The aim is to find the biaxial strain in the (100) plane that brings the volume per atom of Ag2AuBi2 (Cmce) to 22.972 Å³ within 0.050 Å³. We calculate this with r2SCAN in VASP 6.6.1. We compute this quantity only at -2.4, -1.2, 0, +1.2 and +2.4 %.

We start at +2.4 % and obtain 23.917 Å³. So far the value is too high. The known trend that stretching a crystal usually gives it more volume points toward +1.2 %, and the run there produces 23.728 Å³.

Drawing a straight line through the two latest results places the target at about -3.6 %. At the nearest setting, -2.4 %, we find 22.991 Å³. With this value inside the tolerance around the target of 22.972 Å³, the search concludes.